# Finding the biaxial strain in the (001) plane that gives Si4SnC5 (I-4m2) the wanted mean nearest-neighbour distance

So, for Si4SnC5 (I-4m2), we're looking for the biaxial strain in the (001) plane where the mean nearest-neighbour distance comes out at 1.956 Å, within 0.001 Å. Each run is a PBE calculation in SIESTA 5.4.2. Here the choice is fixed in advance: a run is possible at -1.5, -0.75, 0, +0.75 and +1.5 % and at no other setting.

Starting with 0 %, the result is 1.943 Å. With the value too low, and given that stretching a crystal usually moves its atoms apart, the next setting to try is +1.5 %. It gives 1.956 Å. So we are within the tolerance of the target and can stop here.